The question here is which pressure brings the change in volume per atom of MoSeS (Cm) to -2.610 % within 0.090 %. It is answered with PET-OMAD-S+D3(BJ) calculations in UPET. At settings other than 0.5, 1, 1.5 and 2 GPa, no runs could be done.

We start at 1.5 GPa, which gives -2.015 %. This is too high, and one run does not show which way to go, so a second run is made at 1 GPa. It gives -1.385 %. From a straight line through the last two runs, the target should be reached near 1.97 GPa. The run at 2 GPa, the nearest available setting, gives -2.611 %. This meets the target within the tolerance, which ended the search.